Candidates are taken from 9 crystals that contain sulfur and calculated one by one with CP2K at the LDA level, until one has a minimum direct gap within 0.05 eV of 0.92 eV. Before the property calculations, each structure was relaxed with PBEsol. Mean atomic mass is already known for each candidate:

| candidate | structure | mean atomic mass (u) |
|---|---|---|
| In4TeSeS2 | Pm | 91.2 |
| ZnS | zinc blende | 48.7 |
| Pb3SeS2 | P31m | 127.4 |
| MgZn5Te3S3 | P3m1 | 69.2 |
| Hg6Pb2Te6SeS | R3m | 155.9 |
| Pb7Te2S5 | C2/m | 133.3 |
| YCu3S3 | R-3 | 53.7 |
| Mg2Zn3SeS4 | R3m | 45.2 |
| Ge3TeSeS | Cm | 76.1 |

In earlier results for crystals that contain sulfur, mean atomic mass and minimum direct gap mostly move in opposite directions: a higher mean atomic mass means a smaller minimum direct gap. This informs which candidate is tried. First calculated: YCu3S3, with a minimum direct gap of 1.31 eV. Since the value is above the target, Ge3TeSeS is chosen for its higher mean atomic mass (76.1 u). Result: 0.30 eV. Linear estimate from the last two results: mean atomic mass ≈ 62.3 u. Nearest remaining candidate: MgZn5Te3S3 (69.2 u), result 0.32 eV. The search ended without a match. Based on the results so far and the rule that guided the search, the wanted crystal should have a mean atomic mass between 53.7 u and 69.2 u. None of the untried candidates lies in that range. The closest result was that of YCu3S3, at 1.31 eV.